This search covers 14 crystals that contain oxygen and targets a mean nearest-neighbour distance of 2.145 Å within 0.020 Å. The mean nearest-neighbour distance is calculated for each candidate in turn, with MACE-MPA-0 in MACE 0.3.16.

For all candidates, the mean atomic mass is known in advance:

| candidate | structure | mean atomic mass (u) |
|---|---|---|
| LiTa2HO6 | R3 | 46.58 |
| Mg2Zn2CdO5 | Imm2 | 37.18 |
| Ba3Ru2O7 | I4/mmm | 60.51 |
| GaBiO3 | R-3c | 65.34 |
| ScAl2BiO6 | R3 | 40.39 |
| Ba3HfSn2O9 | Cmmm | 64.79 |
| TaO2 | I4_1/amd | 70.98 |
| Sr3ZrHfSnO9 | Amm2 | 53.02 |
| LiMnPO4 | I-4 | 22.41 |
| ZnAlGaO4 | Imma | 32.30 |
| ZrTiO4 | I4_1/amd | 33.85 |
| Sr2AgSbO6 | I4/m | 50.09 |
| TaVO4 | P2_1 | 49.31 |
| ZrTaPb2O6 | P4/mmm | 78.26 |

In earlier results for crystals that contain oxygen, candidates with a higher mean atomic mass were mostly those with a larger mean nearest-neighbour distance. This informs which one we try next. Our first calculation, for ZnAlGaO4, yields 1.955 Å. The result is below the target. Next is Sr2AgSbO6, with a higher mean atomic mass of 50.09 u, giving 2.151 Å. The search ends here, since this crystal is the one that matches 2.145 Å.